**Search over strain along [001] under uniaxial stress for the target minimum direct gap of Na2O (antifluorite)**

The goal is the strain along [001] under uniaxial stress that brings the minimum direct gap of Na2O (antifluorite) to 2.826 eV, with a tolerance of 0.005 eV. The runs use LAK in VASP 6.6.1. We can run calculations only at -3, -2, -1 and 0 %.

We start at 0 % and obtain 2.730 eV. The first run uses a setting at the end of the available range and gives a value that is too low. Only settings on one side remain, so the next run uses -2 %, which gives 2.791 eV. A straight line through the last two runs reaches the target at about -3.1 %. The nearest available setting is -3 %, which gives 2.824 eV. With the result inside the tolerance around the target of 2.826 eV, the search finishes after three runs.